The mean nearest-neighbour distance of Cu3AsS4 (P-43m) depends on the strain along [110] under uniaxial stress. Using HISS in the unnamed code, we search for the setting that brings it to 2.2415 Å, within 0.0004 Å. The setup permits calculations at -2, -1, 0, +1 and +2 %, and no other values can be chosen.

The run at 0 % serves as a starting point and gives 2.2388 Å. It is known that stretching a crystal usually moves its atoms apart. With the present value too low, the search therefore continues with +1 %, and the result is 2.2401 Å. A linear estimate from the last two runs places the target near +2.1 %. We therefore run at +2 %, the closest setting available, and obtain 2.2415 Å. This result lies within the tolerance of the target, and the search ends here.